The question is at which biaxial strain in the (001) plane the minimum optical phonon frequency of NbW2 (I4/mmm) reaches 149.47 cm⁻¹, within 0.60 cm⁻¹. Calculations with PBE in CP2K 2026.2 answer it. The set of accessible settings is limited to -1.6, -0.8, 0, +0.8 and +1.6 %.

The first setting is +1.6 %. It yields 145.41 cm⁻¹. The first run used a setting at one end of the range. Its result was too low. Only settings on one side now remain. The next run uses 0 %. It gives 152.53 cm⁻¹.

The last two results define a straight line. It meets the target near +0.69 %. The next run is at +0.8 %, the nearest available setting, and gives 149.23 cm⁻¹. The target of 149.47 cm⁻¹ is met within the tolerance. The search stops here.